**Strain along [100] under uniaxial stress as a means to set the volume per atom of Al2In2PN3 (Pmm2)**

For Al2In2PN3 (Pmm2), the volume per atom is to reach 14.74 Å³, within 0.01 Å³. The strain along [100] under uniaxial stress needed for this is found with PET-OMAD-S calculations in UPET. The available runs are limited to -1.5, 0, +1.5 and +3 %.

The first setting is 0 %. It gives 14.83 Å³. So far the value is too high. It is known that stretching a crystal usually gives it more volume. The search therefore moves to -1.5 %, which gives 14.74 Å³. This is within the tolerance. The search ends here.